From a set of 10 crystals that contain caesium, a crystal with a minimum direct gap of 6.158 eV, within 0.200 eV, is to be found by successive HSE06@PBE calculations with GPAW. Structural relaxation was performed separately, using PBE, before the properties were computed. The mean atomic mass of each candidate, known beforehand, is listed below.

| candidate | mean atomic mass (u) |
|---|---|
| Cs2RbCl3 (I4/mmm) | 76.3 |
| Cs2HgO2 (I4/mmm) | 99.7 |
| Cs2Pb2I3Br3 (Pmm2) | 130.1 |
| Cs2RbGe3I9 (P-3m1) | 114.1 |
| Cs2GePbBr6 (P4/mmm) | 102.5 |
| CsAlTeSe (Fmmm) | 91.6 |
| CsNaF2 (P4/mmm) | 48.5 |
| Cs2Ba2I3Cl3 (Pmmm) | 102.8 |
| Cs2Cd2Br3Cl3 (P-6m2) | 83.7 |
| CsKSnCl6 (F-43m) | 55.9 |

In previous results for crystals that contain caesium, the mean atomic mass and the minimum direct gap tend to move in opposite directions, so a higher mean atomic mass is taken to indicate a smaller minimum direct gap when candidates are selected.

The first candidate, Cs2RbGe3I9, yields a minimum direct gap of 1.011 eV.

As the result is too low, CsNaF2 is calculated next, its mean atomic mass of 48.5 u being lower. It yields 6.071 eV.

This result is within the tolerance, so this crystal was identified as the one sought.